At what pressure does MoB2 (P6/mmm) have a Debye temperature of 810.6 K, to within 3.0 K? I find out with calculations in VASP 6.6.1, using PBEsol. Only the settings 0, 5, 10, 15 and 20 GPa are open to calculation.

The run at 0 GPa comes first and gives 766.5 K.
The first run used a setting at one end of the available range, and its result was too low. Only the settings on one side of it are left, so I run 5 GPa next. It gives 781.8 K.
A straight line through the last two runs reaches the target at about 14.4 GPa. The nearest setting available is 15 GPa, which gives 810.8 K.
This meets the target of 810.6 K within the tolerance, so no further run is needed.